The aim is to find which of 10 crystals of space group P4_2/mnm that contain oxygen has an elastic constant C33 of 464.25 GPa, within 6.00 GPa. The elastic constant C33 is calculated for one candidate at a time with PBE in the unnamed code. The candidates and their mean nearest-neighbour distances, taken from earlier calculations, are as follows.

```
candidate,mean nearest-neighbour distance (Å)
GeO2,1.8994
TiO2,1.9580
Al2MoO6,1.9004
MoO2,2.0126
SnO2,2.0893
ZrO2,2.1154
NbO2,2.0286
In2MoO6,1.9840
Ga2MoO6,1.9372
SiO2,1.7739
```

The choice was guided by a trend found in earlier results for crystals of space group P4_2/mnm that contain oxygen: where the mean nearest-neighbour distance is larger, the elastic constant C33 is mostly lower. Starting with SiO2, the calculated value is 689.49 GPa. To lower the result, a candidate with a larger mean nearest-neighbour distance is selected: In2MoO6 (1.9840 Å), giving 332.39 GPa. A linear estimate from the last two results places the target near a mean nearest-neighbour distance of 1.9064 Å. The closest remaining candidate is Al2MoO6 (1.9004 Å), which gives 467.09 GPa. This crystal is therefore the one sought.